At what biaxial strain in the (001) plane does the mean nearest-neighbour distance of InH2F (P4/mmm) reach 1.939 Å, to within 0.001 Å? Calculations with PBEsol in GPAW 26.7.0 answer the question. Only certain settings are open to the calculations here, namely -1.5, -1, -0.5 and 0 %.

A first calculation at 0 % comes out at 1.945 Å. At this point the value is too high. It is well established that stretching a crystal usually moves its atoms apart, so -1 % is the sensible next step. It gives 1.931 Å. A straight line through the last two runs reaches the target at about -0.43 %. The nearest available setting is -0.5 %, which gives 1.938 Å. That settles it: -0.5 % gives 1.938 Å, close enough to 1.939 Å, after three runs.